The question here is which of 10 crystals that contain silicon has a Debye temperature of 295.84 K to within 10.00 K. We calculate the Debye temperature candidate by candidate with PET-OMat-S, using UPET 0.3.1. The mean atomic mass of each candidate is already available, as the following table shows.

```
candidate   structure  mean atomic mass (u)
Pd4SiGe3           Pm                  84.0
TiTaSi2          Pmm2                  71.2
Si8GeSn3           P1                  54.5
Nb3IrSi4           Pm                  72.9
Ni2Pd2SiGe       P4mm                  71.8
CoNiRu2Si8         Cm                  45.4
Ti7NiSi8           Pm                  38.7
MgAg2SiTe4        I-4                  97.3
VMoSi4           Cmme                  43.2
CoPdSiGe           Pm                  66.5
```

Earlier results for crystals that contain silicon show that those with a higher mean atomic mass mostly have a lower Debye temperature, and we use this to guide the choice among them. For Ti7NiSi8, the first candidate, we obtain 549.30 K. The result exceeds the target, which points to a higher mean atomic mass. We therefore take Ni2Pd2SiGe (71.8 u) and obtain 347.53 K. Following a straight line through the previous two results, the target lies at a mean atomic mass of about 80.3 u. We therefore take Pd4SiGe3, whose mean atomic mass of 84.0 u is closest among the rest, and obtain 298.35 K. Pd4SiGe3 meets the target with 298.35 K, after three runs.